## Target mean nearest-neighbour distance of Sb (R-3m) and the corresponding share of Sb replaced by As

This memo sets out a search for the share of Sb replaced by As giving Sb (R-3m) a mean nearest-neighbour distance of 2.593 Å within 0.020 Å, using SevenNet-l3i5 calculations in SevenNet. Only the settings 0, 37.5, 62.5, 75 and 100 % are available for calculation.

The initial run was made at 37.5 % and gave 2.783 Å. The value is above the target. With only one point the direction is unknown, so we tried 75 %, which gives 2.590 Å. This is within tolerance of the target, so the search ends after two runs. Interpolated between runs, the setting for exactly 2.593 Å is approximately 74.4 %.